### Finding the biaxial strain in the (001) plane that gives Ge3Sn2Te3Se2 (Cm) a chosen in-plane stress

For Ge3Sn2Te3Se2 (Cm), the in-plane stress should reach -1.19 GPa, within 0.09 GPa. The task is to find the biaxial strain in the (001) plane at which this happens. Each run is a PET-OMAD-S calculation in UPET. Runs are possible only at the following settings: -3, -1.5, +1.5 and +3 %.

The first run, at +1.5 %, gives 1.06 GPa.

So far the result is too high. Since more stretching needs more tensile stress, the next setting should be -1.5 %. The run with -1.5 % gives -1.16 GPa.

This is within the tolerance. The search is complete.